The runs below search 9 crystals of space group Immm for one with a formation energy of -1.1940 eV/atom, within 0.0700 eV/atom. Candidates are taken in turn, and each is calculated with PBEsol in VASP.

Before any calculation of the target property, the mean atomic mass of every candidate was already available, as listed below.

<table>
<tr><th>candidate</th><th>mean atomic mass (u)</th></tr>
<tr><td>Sr3Ni2O5</td><td>46.0</td></tr>
<tr><td>AlCo2Rh</td><td>61.9</td></tr>
<tr><td>TaFe2B4</td><td>48.0</td></tr>
<tr><td>Cu2Ru</td><td>76.1</td></tr>
<tr><td>SnPb2TeSe2</td><td>136.4</td></tr>
<tr><td>ZrV2N3</td><td>39.2</td></tr>
<tr><td>Au8S</td><td>178.6</td></tr>
<tr><td>Sc2Al2InN5</td><td>32.9</td></tr>
<tr><td>CoPt2Si6</td><td>68.6</td></tr>
</table>

Earlier results for crystals of space group Immm show that those with a higher mean atomic mass mostly have a higher formation energy, and this guided the choice of candidates. Calculating CoPt2Si6 first yields a formation energy of -0.5552 eV/atom. The result is too high. A crystal with a lower mean atomic mass is chosen next, namely Sc2Al2InN5, with 32.9 u, and the calculation gives -1.2033 eV/atom. This crystal is the one that was looked for, and the search stopped here.